**On the biaxial strain in the (0001) plane at which Si2SnC3 (P3m1) attains a set maximum zone-centre phonon frequency without LO shift**

At which biaxial strain in the (0001) plane does the maximum zone-centre phonon frequency without LO shift of Si2SnC3 (P3m1) come to 936 cm⁻¹, within 6 cm⁻¹? Calculations with PET-OMAD-S, run in UPET, are used to answer this. Runs can be performed at the following settings only: -3, -2, -1 and 0 %.

At 0 %, the first result is 898 cm⁻¹.

An extreme setting was used first and produced a result below the target. Only one side of the range is left to search. -2 % gave 921 cm⁻¹.

A straight line through the two latest results meets the target at about -3.3 %. The setting -3 % is taken as nearest and gives 949 cm⁻¹.

The search ends without a match. Between -3 % and -2 %, which are adjacent settings, the target of 936 cm⁻¹ is crossed, but neither result is within the tolerance. Closest: -3 %, giving 949 cm⁻¹. By linear interpolation, the target would be reached at about -2.5 %.